# AlAs (zinc blende): choosing the thickness of a film with (110) faces to obtain a given electron affinity

Calculations with CP2K, using PBEsol, are employed to determine the thickness of a film with (110) faces at which the electron affinity of AlAs (zinc blende) equals 4.38 eV to within 0.01 eV. All structures had been relaxed beforehand at the r2SCAN level. Calculations are, however, available only at 4, 8, 12.1 and 16.1 Å, so the answer must be drawn from these settings alone.

At 4 Å, the calculation yields 3.78 eV. 12.1 Å is taken next, because the first run, made at the outermost setting, returned a value that was too low and so left only one direction open. The value at 12.1 Å is 4.38 eV. This falls within the tolerance, and the search concludes after two runs.